The aim is to find which of 15 crystals that contain zirconium has a density of 6.498 g/cm³, within 0.200 g/cm³. The density is calculated for one candidate at a time with PBE+D3(BJ) in VASP 6.6.1.

Known values of the mean atomic mass for all candidates are given in the table.

\begin{tabular}{lrr}
\hline
candidate & structure & mean atomic mass (u) \\
\hline
ZrGeTe & P4/nmm & 97.2 \\
ZrS2 & P4\_2/nmc & 51.8 \\
ZrHf4TeSe9 & P3m1 & 109.6 \\
ZrHf3Te2Se6 & Pm & 113.0 \\
ZrHf2Te3Se3 & Cm & 118.7 \\
ZrTiN2Cl2 & Pmm2 & 39.7 \\
ZrS3 & P2\_1/m & 46.9 \\
ZrPt3Se2S6 & P3m1 & 85.6 \\
ZrHfTe3Se & P3m1 & 121.9 \\
ZrSnTeSe3 & P2\_1/m & 95.7 \\
ZrSn3Se5S3 & Pm & 78.2 \\
ZrMoS4 & Pmma & 52.6 \\
ZrHfTa2Te8 & P2/m & 137.7 \\
ZrW2S6 & P3m1 & 72.4 \\
ZrPtAs2Cl2 & P2/m & 84.5 \\
\hline
\end{tabular}

For crystals that contain zirconium, a higher mean atomic mass has in earlier results usually been accompanied by a higher density. The next candidate was selected accordingly.

1. Starting with ZrS3, the calculated value is 3.843 g/cm³.
2. To raise the result, a candidate with a higher mean atomic mass is selected: ZrGeTe (97.2 u), giving 7.640 g/cm³.
3. From the last two results, a linear estimate gives a mean atomic mass of roughly 82.1 u. The nearest remaining candidate, ZrPtAs2Cl2, has 84.5 u and gives 6.593 g/cm³.

Its value lies within the tolerance, and it is thus the crystal sought.